**Finding the thickness of a film with (110) faces that gives GaAgTe2 (I-42d) the mean nearest-neighbour distance we want**

The question here is at which thickness of a film with (110) faces the mean nearest-neighbour distance of GaAgTe2 (I-42d) reaches 2.628 Å, within 0.002 Å. We'll answer it with PBEsol calculations in Quantum ESPRESSO. The runs are limited to 4.5, 6.7, 8.9 and 11.1 Å, with nothing in between.

Our first run is at 4.5 Å, and it comes out at 2.583 Å. Too low on the first try, and that was at the end of the range, so there is nothing further in that direction. We go to 8.9 Å, which comes out at 2.621 Å. Right direction, not enough. Next we try 11.1 Å, further along, and get 2.628 Å. So we're within the tolerance, and that ends the search.